**Adjusting the biaxial strain in the (001) plane to reach a set density in Si2GeC (P-4m2)**

We sought the biaxial strain in the (001) plane at which the density of Si2GeC (P-4m2) reaches 3.713 g/cm³ to within 0.009 g/cm³, using PBE calculations in GPAW. Runs are available at -2, -1, 0, +1 and +2 % and at no other settings.

An initial calculation at 0 % returned 3.796 g/cm³. The next setting, +1 %, was selected on physical grounds: the value so far was too high, and stretching a crystal usually lowers its density. This run gave 3.753 g/cm³. A linear estimate based on the last two runs places the target near +1.9 %. We therefore calculated at +2 %, the closest available setting, and obtained 3.710 g/cm³. The result is within the tolerance, and no further runs were needed. In total the search took three runs.